### Adjustment of the density of Al2SbAs (R3m) by variation of the biaxial strain in the (10-10) plane

It is to be determined at which biaxial strain in the (10-10) plane a density of 4.011 g/cm³ ± 0.005 g/cm³ is obtained for Al2SbAs (R3m). MACE-MPA-0+D3(BJ) calculations are run in MACE for this. Only the settings 0, +0.8, +1.6 and +2.4 % can be used for the runs.

A starting run at +0.8 % yields 4.046 g/cm³. It is known that stretching a crystal usually lowers its density. With the current value too high, the search was therefore moved to +1.6 %, which gave 4.011 g/cm³. With 4.011 g/cm³ at +1.6 %, the target is reached. The search took two runs.